At which biaxial strain in the (0001) plane does the density of NiO2 (P-3m1) come to 4.944 g/cm³, within 0.005 g/cm³? We answer this with calculations using PBE+D3(BJ) in GPAW. The setup permits runs at -1, -0.5, 0, +0.5 and +1 %. No intermediate or further settings enter the calculation.

The first run, at +0.5 %, gives 4.970 g/cm³. The current value is too high. Since stretching a crystal usually lowers its density, the search moves to +1 %, which gives 4.946 g/cm³. With this result inside the tolerance around the target of 4.944 g/cm³, the search concludes after two runs.